A worked example: screening crystals of four elements by band gap

We have 9 crystals of four elements, and we want to find one with a band gap of 2.176 eV, within 0.100 eV. The band gap is calculated with HSE06 in VASP 6.6.1, one candidate at a time. These calculations did not relax the structures themselves. The structures had already been relaxed with PBEsol.

The table below lists the mean atomic mass of each candidate, which is already known:

| candidate | mean atomic mass (u) |
|---|---|
| Rb4HfPtBr12 (P-3m1) | 93 |
| LiZnPSe4 (I-4) | 60 |
| MgSc4ZnO8 (F-43m) | 28 |
| La2MnNiO6 (R-3) | 49 |
| Al5InAs5P (Cm) | 55 |
| ScGaInN3 (P3m1) | 45 |
| W2SeS6O3 (Cmmm) | 57 |
| Mg4SiSnO8 (F-43m) | 27 |
| LuScGa2O6 (P-3m1) | 46 |

When we choose among the candidates, a pattern from earlier results helps. In crystals of four elements, those with a higher mean atomic mass mostly have a smaller band gap.

We begin the search with La2MnNiO6. The result is 2.535 eV. The result is above the target. Moving to a higher mean atomic mass leads to W2SeS6O3, whose mean atomic mass is 57 u. The calculation gives 0.000 eV. Too low, so next comes Al5InAs5P with a lower mean atomic mass of 55 u, giving 2.154 eV. That is within the tolerance, which means we have found the crystal we wanted.